To find the share of Se replaced by Te at which Zn3HgSe4 (Cm) had a volume per atom of 28.2 Å³, within 0.3 Å³, a series of PBEsol calculations was run in VASP. The calculations were restricted to the settings 0, 25, 50, 75 and 100 %, and no other values were accessible.

At 0 %, the first run gave 23.9 Å³. At the outermost setting the value was too low. This left the settings on one side only, and of these 50 % was taken next. It gave 26.6 Å³. A linear estimate from the last two runs put the target at about 80 %, so the next run was made at the nearest available setting, 75 %. It gave 28.1 Å³. That value was close enough to 28.2 Å³, and no further runs were made. In total the search took three runs.